We look among 15 crystals that contain aluminium for a transverse speed of sound of 3.370 km/s within 0.100 km/s, calculating one candidate after another with PET-OMAD-S in UPET.

Known mean nearest-neighbour distances of the candidates, from earlier calculations:

| candidate | structure | mean nearest-neighbour distance (Å) |
|---|---|---|
| Al2SbP | P-4m2 | 2.4687 |
| YAlInN3 | C2/m | 2.1450 |
| AlGa2SbAs2 | I-4m2 | 2.5002 |
| Al2InSbAs2 | Imm2 | 2.5245 |
| AlSnBrN2 | I-4m2 | 2.0324 |
| Al2GaN3 | I4/mmm | 2.0283 |
| Ta6AlSb | Pm-3 | 2.6574 |
| TiAlN2 | P4/mmm | 2.0639 |
| Al3Ga3As5N | P31m | 2.2235 |
| Al3Ga2InAs4P2 | P1 | 2.4179 |
| ScAlN2 | P3m1 | 1.9405 |
| Al2InSb3 | Imm2 | 2.6869 |
| Al4As3P | Pmm2 | 2.4158 |
| AlGa2As3 | I-4m2 | 2.4549 |
| YAl2In2N5 | I-4m2 | 2.0307 |

The choice is guided by earlier results for crystals that contain aluminium: a larger mean nearest-neighbour distance mostly means a lower transverse speed of sound.

1. For Al2GaN3, tried first, the transverse speed of sound comes out at 5.883 km/s.
2. The result is too high. Al2InSbAs2, with the larger mean nearest-neighbour distance of 2.5245 Å, follows and gives 2.396 km/s.
3. Linear estimate from the last two results: mean nearest-neighbour distance about 2.3859 Å. Closest remaining: Al4As3P at 2.4158 Å, result 3.310 km/s.

This is the crystal sought. The search took three runs.